Using PET-OMat-S in UPET, we search for the share of Fe replaced by Co at which the lattice parameter b of Fe3NiB2 (Fmm2) equals 7.128 Å within 0.004 Å. Runs are possible only at 0, 33.3, 66.7 and 100 %.

We start at 33.3 % and obtain 7.117 Å. This is too low, and one run does not show which way to go, so a second run follows at 66.7 %. It gives 7.009 Å. Wrong direction. We switch to the other side, 0 %, and get 7.138 Å. The search ends without a match. Between the neighbouring settings 0 % and 33.3 % the result crosses 7.128 Å, but neither falls within tolerance. 0 % comes closest, with 7.138 Å, and a straight line between the two gives about 16 %.